Which of 10 crystals that contain magnesium reaches a density of 4.79 g/cm³, within 0.08 g/cm³? To answer this, I computed the density of one candidate at a time with r2SCAN in VASP.

The candidates and their known mean atomic masses are shown in the table below.

| candidate | mean atomic mass (u) |
|---|---|
| Mg3Sn (P6_3/mmc) | 47.91 |
| MgCd2Se3 (I-4m2) | 81.01 |
| CsMgSb (P4/nmm) | 92.99 |
| KMgBiH6 (P3m1) | 30.94 |
| MgNi2O4 (I4_1/a) | 29.38 |
| Mg2SiGeO6 (R3) | 24.53 |
| CaMg2N2 (P-3m1) | 23.34 |
| Mg3In (P6_3/mmc) | 46.93 |
| MgAu3 (P6_3/mmc) | 153.80 |
| Mg2Ag4GeSnSe8 (C2) | 81.45 |

The choice of candidates was guided by earlier results for crystals that contain magnesium, in which a higher mean atomic mass was mostly accompanied by a higher density.

1. I began with Mg2Ag4GeSnSe8 and found a density of 5.09 g/cm³.
2. This is too high, so I turned to a crystal with a lower mean atomic mass: MgCd2Se3, whose mean atomic mass is 81.01 u. It gave 4.81 g/cm³.

With this result inside the tolerance, I identified this crystal as the one sought.